Selecting a crystal by density among crystals that contain lanthanum

We seek, among 12 crystals that contain lanthanum, one whose density is 7.619 g/cm³ within 0.200 g/cm³, calculating the density of one candidate at a time with PET-MAD-S 1.6 in UPET 0.3.1. Each candidate, with its mean atomic mass, which is already known:

```json
[
  {"candidate": "LaCl3 (P6_3/m)", "mean atomic mass (u)": 61.31},
  {"candidate": "CsLaTe2 (R-3m)", "mean atomic mass (u)": 131.75},
  {"candidate": "LaYAl2O6 (I-42m)", "mean atomic mass (u)": 37.78},
  {"candidate": "LaIn2Sn (P4/mmm)", "mean atomic mass (u)": 121.81},
  {"candidate": "LaSO (Cmce)", "mean atomic mass (u)": 62.32},
  {"candidate": "La5Pb3 (P6_3/mcm)", "mean atomic mass (u)": 164.52},
  {"candidate": "LaOs4Sb12 (Im-3)", "mean atomic mass (u)": 138.88},
  {"candidate": "LaNi2Si2 (I4/mmm)", "mean atomic mass (u)": 62.49},
  {"candidate": "LaYPt4Pb4 (P4mm)", "mean atomic mass (u)": 183.69},
  {"candidate": "LaB5C (P4mm)", "mean atomic mass (u)": 29.28},
  {"candidate": "LaNi2Si (R-3m)", "mean atomic mass (u)": 71.10},
  {"candidate": "LaCuSO (P-6m2)", "mean atomic mass (u)": 62.63}
]
```

The choice is guided by earlier results for crystals that contain lanthanum, in which those with a higher mean atomic mass mostly also have a higher density.

Starting with LaCuSO, the density comes out as 5.219 g/cm³. Below the target, so the choice moves to a higher mean atomic mass. LaIn2Sn (121.81 u) gives 7.587 g/cm³. This crystal is the one sought, and the search ends.